## Screening crystals of space group P-3m1 that contain tin for a target shear modulus

Among 9 crystals of space group P-3m1 that contain tin, a crystal with a shear modulus of 28.5 GPa, within 0.6 GPa, is sought. Each candidate is calculated in turn with PBEsol using the unnamed plane-wave code. For each candidate, the formation energy from previous calculations is given in the table below.

\begin{tabular}{lr}
\hline
candidate & formation energy (eV/atom) \\
\hline
CuAu2Sn3 & -0.18 \\
Y3Mg2Sn & -0.38 \\
Sr2MnSnO6 & -2.18 \\
Cd2SnS3 & -0.53 \\
Hg2SnS3 & -0.25 \\
AuRhSn2 & -0.37 \\
Zn2SnS3 & -0.50 \\
Ba3Ti2SnO9 & -2.92 \\
Ag2AuSn & 0.04 \\
\hline
\end{tabular}

As a guide, earlier data on crystals of space group P-3m1 that contain tin show that the shear modulus is mostly lower for those whose formation energy is higher.

Candidate 1 is Hg2SnS3, and the result is 21.8 GPa.

Too low. Moving to a lower formation energy, the next candidate is Zn2SnS3 (-0.50 eV/atom), with a result of 34.2 GPa.

A straight line through the last two results puts the target at a formation energy of about -0.39 eV/atom. Of the remaining candidates, Y3Mg2Sn comes nearest (-0.38 eV/atom) and gives 28.4 GPa.

This matches the target within the tolerance, so this crystal is the one sought.